### Search over strain along [001] under uniaxial stress for a target transverse strain in W7Mo (P-4m2)

For W7Mo (P-4m2), we searched for the strain along [001] under uniaxial stress at which the transverse strain equals 0.178 % to within 0.040 %, using PET-OMAD-S as implemented in UPET. The setting can take only the values -1.6, -0.8, +0.8 and +1.6 %, and no other values were available for the calculations.

A first run at +0.8 % gives −0.203 %. Our value is too low. We know that a crystal that is stretched in one direction usually shrinks across it, so the next setting to try is −1.6 %, and it yields 0.418 %. Fitting a straight line to the last two points gives an estimate of about −0.67 %. The next run is at the nearest available setting, −0.8 %, and gives 0.203 %. The result falls within the tolerance, which completes the search after three runs.